Exercise: at which pressure does the mean nearest-neighbour distance of Al (fcc) reach 2.8044 Å, within 0.0050 Å? Calculations with PBE in VASP answer this. The search is restricted to 0, 2.5, 5 and 10 GPa, since no other settings can be run.

Run 1, at 0 GPa, gives 2.8559 Å. The value is too high. We know that pressure usually brings the atoms closer together, so 2.5 GPa is the setting to try, and it yields 2.8280 Å. A linear estimate gives about 4.6 GPa. The nearest setting that can be run is 5 GPa. It gives 2.8035 Å. This is within the tolerance, and the search stops here, after three runs.